# Density of Hf2NiRu (P4/mmm) as a function of biaxial strain in the (001) plane

Calculations with PET-OMAD-S in UPET 0.3.1 locate the biaxial strain in the (001) plane that brings the density of Hf2NiRu (P4/mmm) to 13.09 g/cm³, within 0.02 g/cm³. The computed data cover only the settings -1, 0, +1 and +2 %.

At 0 % the result is 13.31 g/cm³.

It is known that stretching a crystal usually lowers its density. As the value obtained so far is too high, +1 % is chosen next and yields 13.19 g/cm³.

A linear estimate places the target at about +1.8 %. The run at the nearest setting, +2 %, yields 13.08 g/cm³.

This is within the tolerance of the target, and the search ends.